# Uniaxial strain along z and the pressure of Be (hcp)

Search for the uniaxial strain along z that brings the pressure of Be (hcp) to -3.8 GPa, within 0.2 GPa. The values are calculated with PBEsol in the unnamed plane-wave code. The calculations can be done at -3, -2.5, -2, -1.5, -1, -0.5, +0.5, +1, +1.5, +2, +2.5 and +3 % and at no other setting.

Start at +0.5 %. Result: -0.7 GPa. Because stretching a crystal lowers the pressure in it and the current value is too high, the next setting to try is +2 %. This yields -2.5 GPa.

A straight line through the last two runs reaches the target at about +3.08 %. The nearest available setting is +3 %. It gives -3.7 GPa. The result is close enough to the target -3.8 GPa. No further run is needed.